# Finding the pressure that gives ZnSnO2 (P4mm) a set lattice parameter c

The task was to find the pressure that brought the lattice parameter c of ZnSnO2 (P4mm) to 4.157 Å, within 0.010 Å. Calculations were done with SevenNet-l3i5+D3(BJ) in SevenNet. The available runs covered 0, 0.5, 1, 1.5 and 2 GPa and no other settings.

We started at 0 GPa, which gave 4.329 Å. 1 GPa came next and gave 4.163 Å. It was chosen because the value had been too high and pressure usually shortens the lattice parameters. This met the target of 4.157 Å within the tolerance after two runs in total.